## How to tune the density of states near the Fermi level of AlCu (R-3m) through the thickness of a film with (10-10) faces

For AlCu (R-3m), we want to find the thickness of a film with (10-10) faces at which the density of states near the Fermi level comes to 0.316 states/eV per atom, within 0.008 states/eV per atom. We answer this with calculations using PBE in Quantum ESPRESSO 7.5. Before we look for an answer, keep in mind that calculations can only be run at a fixed set of settings, namely 4, 4.8, 5.6 and 6.4 Å.

The first run, at 4.8 Å, gives 0.474 states/eV per atom. So far the value is too high. To learn which way to move, we need a second point, and we take it at 5.6 Å. The result is 0.381 states/eV per atom. That step helped, but the target is still ahead. We continue in the same direction to 6.4 Å, which gives 0.316 states/eV per atom. We have reached 0.316 states/eV per atom within the tolerance, and the search ends here.